The question here is which of 9 tin-doped crystals that contain platinum has a substitution energy of 1.23 eV, within 0.02 eV, with the substitution energy calculated for one candidate at a time at the PET-MAD-S 1.6 level in UPET. Previous calculations have established the distance to the site's neighbours for each candidate, and the table that follows gathers these results.

<table>
<tr><th>candidate</th><th>crystal structure</th><th>defect</th><th>mean distance to neighbours (Å)</th></tr>
<tr><td>NiPtAs4</td><td>P2_1/c</td><td>Sn-doped, cell of 24 atoms</td><td>2.5710</td></tr>
<tr><td>GaInPt</td><td>half-Heusler</td><td>Sn-doped, cell of 24 atoms</td><td>2.7321</td></tr>
<tr><td>Al6Ni2CuPt</td><td>P3m1</td><td>Sn-doped, cell of 30 atoms</td><td>2.5459</td></tr>
<tr><td>Al3NiCuPt</td><td>R3m</td><td>Sn-doped, cell of 24 atoms</td><td>2.7690</td></tr>
<tr><td>LaGa2PtIr</td><td>Cmme</td><td>Sn-doped, cell of 30 atoms</td><td>2.6362</td></tr>
<tr><td>Al2Pt</td><td>antifluorite</td><td>Sn-doped, cell of 24 atoms</td><td>2.6386</td></tr>
<tr><td>Li2Ga4PtRh</td><td>R-3m</td><td>Sn-doped, +2% biaxial strain in the (0001) plane, cell of 32 atoms</td><td>2.9101</td></tr>
<tr><td>NiPt5SiGe3</td><td>Amm2</td><td>Sn-doped, cell of 30 atoms</td><td>2.6710</td></tr>
<tr><td>In2Pt8As</td><td>P4/mmm</td><td>Sn-doped, cell of 44 atoms</td><td>2.8421</td></tr>
</table>

For tin-doped crystals that contain platinum, earlier results show that the distance to the site's neighbours and the substitution energy mostly move in opposite directions, with a larger distance to the site's neighbours usually coinciding with a lower substitution energy, and the search made use of this.

Beginning with Sn-doped GaInPt, one obtains a substitution energy of 0.10 eV. The value lies below the target, which points to a candidate whose distance to the site's neighbours is smaller. For Sn-doped Al6Ni2CuPt, with 2.5459 Å, the result is 1.23 eV. As this result meets the target within the tolerance, this crystal is the one being looked for, and the search was complete after two runs.